### Biaxial strain in the (001) plane as a handle on the mean nearest-neighbour distance of Cu3Sn (Pmmn)

Let's find, for Cu3Sn (Pmmn), the biaxial strain in the (001) plane at which the mean nearest-neighbour distance is 2.5628 Å, allowing 0.0005 Å either way. The calculations are done with LDA in VASP. The runs available to us cover -1.5, -0.75, 0, +0.75 and +1.5 %, and nothing in between.

The first run, at 0 %, gives 2.5663 Å. With the value too high, and given that stretching a crystal usually moves its atoms apart, the next setting to try is -1.5 %. It gives 2.5596 Å.

Put a straight line through the last two results and it crosses the target around -0.78 %. The closest setting on offer is -0.75 %, which gives 2.5625 Å. That is within the tolerance, so we stop.